# A search by volume per atom among crystals that contain phosphorus

Among 11 crystals that contain phosphorus, we look for one that reaches a volume per atom of 20.94 Å³, within 0.80 Å³, calculating each candidate with revPBE+D3(BJ) in CP2K.

The following table shows the mean atomic mass, known in advance for every candidate.

```
candidate      structure  mean atomic mass (u)
InB2AsP2            P3m1                  45.6
Al2AsP               R3m                  40.0
Al3SbPN             P3m1                  41.3
Ag5PS4I2            Amm2                  79.4
Ba2PCl              R-3m                  85.3
AlP            rock salt                  29.0
Al2InAsP2           P3m1                  50.9
Ca12BiSb3P2O3       Fmm2                  55.5
Al2GaAs2P           Imm2                  50.8
Cs4ZnAsP             R3m                 100.4
In2PBr            Pmn2_1                  85.1
```

Earlier results for crystals that contain phosphorus show that those with a higher mean atomic mass mostly have a larger volume per atom, and this guides the choice of the next candidate. The first candidate, AlP, gives 15.19 Å³. This is too low, so the next candidate has a higher mean atomic mass: InB2AsP2, with 45.6 u. It gives 15.57 Å³. The value falls short, so the search moves to a higher mean atomic mass. Al2InAsP2, at 50.9 u, returns 22.24 Å³. From a straight line through the last two results, the target corresponds to a mean atomic mass of about 49.9 u. Of the crystals left, Al2GaAs2P (50.8 u) fits best and returns 21.45 Å³. The crystal thus fulfils the condition, and the search ends after four runs.